Target: a formation energy of −0.7617 eV/atom, within 0.0700 eV/atom, among 8 crystals that contain indium. Candidates are run one by one with PBEsol in VASP 6.6.1.

For each candidate, the mean nearest-neighbour distance from earlier calculations is as follows.

<table>
<tr><th>candidate</th><th>structure</th><th>mean nearest-neighbour distance (Å)</th></tr>
<tr><td>Al5InAg6O12</td><td>P-31m</td><td>1.98</td></tr>
<tr><td>Al5In3O12</td><td>P1</td><td>1.92</td></tr>
<tr><td>Y3Ga3In2N8</td><td>Cm</td><td>2.19</td></tr>
<tr><td>KHf2InSe6</td><td>Amm2</td><td>2.69</td></tr>
<tr><td>Ga2In4Sb3As3</td><td>Cm</td><td>2.62</td></tr>
<tr><td>AlGa2In2Sb5</td><td>I-4m2</td><td>2.70</td></tr>
<tr><td>Ca2YInSe5</td><td>Cmc2_1</td><td>2.75</td></tr>
<tr><td>In2SbN</td><td>P4/mmm</td><td>2.74</td></tr>
</table>

Earlier results show a pattern for crystals that contain indium. Those with a larger mean nearest-neighbour distance mostly also have a higher formation energy, which guides the next pick.

For AlGa2In2Sb5, the first candidate, the result is −0.0859 eV/atom. Above the target. A smaller mean nearest-neighbour distance is tried with Ga2In4Sb3As3 (2.62 Å), which gives −0.1230 eV/atom. Too high. Next comes Y3Ga3In2N8, with a smaller mean nearest-neighbour distance of 2.19 Å, giving −0.6576 eV/atom. Too high, so next is Al5InAg6O12, with its smaller mean nearest-neighbour distance (1.98 Å). It comes out at −1.8765 eV/atom. Outcome: no match. The results and the search rule set a window for mean nearest-neighbour distance from 1.98 Å to 2.19 Å. No untried candidate lies in the window. The closest result was −0.6576 eV/atom, for Y3Ga3In2N8.